We seek a crystal among 8 crystals that contain titanium with a density of 4.958 g/cm³, within 0.100 g/cm³. The density is computed for one candidate at a time. The calculations use WC in SIESTA 5.4.2. Below, each candidate appears with its known mean atomic mass.

```
candidate   structure  mean atomic mass (u)
TiMoN            Imma                 52.61
TiNbV2O8           Pm                 30.89
Ba3ZrTi2O9       Cmmm                 49.53
Ti3AlN          Pm-3m                 36.92
Hf2TiSnO8       I-42m                 54.30
ZrTi2SnO8         I-4                 36.14
HfTiS4       P2_12_12                 59.10
HfTi3S8          Cmmm                 48.21
```

For crystals that contain titanium, mean atomic masses and densities mostly rise together in earlier results. So a higher mean atomic mass points to a higher density. The choice follows this rule.

The search begins with TiMoN. It gives 7.350 g/cm³. This is too high. So a crystal with a lower mean atomic mass comes next. That is ZrTi2SnO8, with a mean atomic mass of 36.14 u. It gives 5.566 g/cm³. Too high. The next candidate needs a lower mean atomic mass. We take TiNbV2O8, at 30.89 u. The result is 4.888 g/cm³. The result meets 4.958 g/cm³. So this crystal is the answer.